Calculations with PBE+D3(BJ) in the unnamed code are used to find the share of Pb replaced by Ca at which PbI2 (CdI2 type) has a volume per atom of 39.3 Å³, to within 0.1 Å³. Calculations are available for 0, 25, 50, 75 and 100 % only.

The search is started at 75 %, which gives 40.0 Å³.

The value exceeds the target, but the direction of change cannot be told from a single run. A further run at 50 % gives 40.7 Å³.

A linear estimate from the last two runs places the target at about 100 %, so the nearest available setting, 100 %, is used. It gives 39.3 Å³.

With this, the tolerance is satisfied. In total, three runs were made.